Identifying a crystal with a specified band gap among crystals that contain bismuth

The aim was to find which of 10 crystals that contain bismuth has a band gap of 2.22 eV, within 0.10 eV. Candidates were calculated one after another using PBE in VASP.

The table below lists the mean nearest-neighbour distance of each candidate, taken from earlier calculations.

| candidate | structure | mean nearest-neighbour distance (Å) |
|---|---|---|
| Ag3Bi2SbS6 | P-3m1 | 2.7974 |
| Bi3SbO7 | P-1 | 2.0942 |
| Pt4Bi5P3 | R3 | 2.5652 |
| ScRuBi2O6 | R3 | 2.1302 |
| Ba2Mn2BiSb3 | I4mm | 3.0710 |
| BaNaZrBiO6 | P4_2/mmc | 2.2655 |
| BiF3 | Fm-3m | 2.5040 |
| La2Al3BiO9 | Cmmm | 2.0579 |
| PdBi | Cmc2_1 | 2.8994 |
| Al6BiSb5 | P-4m2 | 2.7082 |

For crystals that contain bismuth, earlier results indicate that the band gap is mostly smaller where the mean nearest-neighbour distance is larger. The choice of candidates follows this trend.

For the first candidate, Ag3Bi2SbS6, the band gap came out as 0.24 eV. The last result fell short of the target. We therefore moved to a smaller mean nearest-neighbour distance and calculated BaNaZrBiO6 (2.2655 Å), obtaining 1.11 eV. To raise the result, the next candidate needed a smaller mean nearest-neighbour distance. La2Al3BiO9, with 2.0579 Å, gave 3.03 eV. Drawing a straight line through the last two results gives a mean nearest-neighbour distance of about 2.1455 Å for the target. We chose ScRuBi2O6, at 2.1302 Å, and obtained 0.00 eV. A linear estimate from the last two results places the target near a mean nearest-neighbour distance of 2.0772 Å. The closest remaining candidate is Bi3SbO7 (2.0942 Å), which gave 2.19 eV. It is therefore the crystal that was looked for. The search required five runs.